For ScIn3N4 (Cm), the question is which biaxial strain in the (001) plane brings the band gap to 0.775 eV, within 0.006 eV. Runs with PBE in GPAW settle it. The crystal structures had been relaxed beforehand with another method, PBEsol. For this question the available settings are 0, +0.8, +1.6 and +2.4 %, and the answer must be drawn from among them.

Starting at +2.4 %, we find 0.703 eV. A value that is too low at the very edge of the range leaves only one side to search. Of the settings on that side, +0.8 % comes next. It gives 0.820 eV.

Drawing a straight line through the last two results, we expect the target at about +1.42 %. The closest setting we can use is +1.6 %. It gives 0.773 eV. This is close enough to the target, and no further run is needed.